### Searching among crystals of two elements for a given Young's modulus

Using optB88-vdW in VASP, we calculate the Young's modulus of one candidate after another from 12 crystals of two elements until one comes within 10.00 GPa of 207.72 GPa. Previous calculations provide the volume per atom of each candidate, and the table below gathers them together.

```
candidate,structure,volume per atom (Å³)
YAl3,Cu3Au type,19.4
ZrN,rock salt,12.1
TlI,rock salt,43.1
LaBi,rock salt,36.6
Li2Se,antifluorite,18.1
ScBi,rock salt,27.2
GeO2,rutile,9.8
YIn3,Cu3Au type,25.0
SnO2,rutile,12.5
GeSn,zinc blende,30.2
TaC,zinc blende,14.1
MnRh,CsCl type,13.8
```

The choice is guided by earlier results for crystals of two elements, in which those with a larger volume per atom mostly have a lower Young's modulus.

1. The first candidate is SnO2, whose Young's modulus comes out as 221.70 GPa.
2. Since the value exceeds the target, the next candidate should have a larger volume per atom. This is MnRh, at 13.8 Å³, which yields 210.75 GPa.

This is the crystal that was sought, so the search stops after two runs.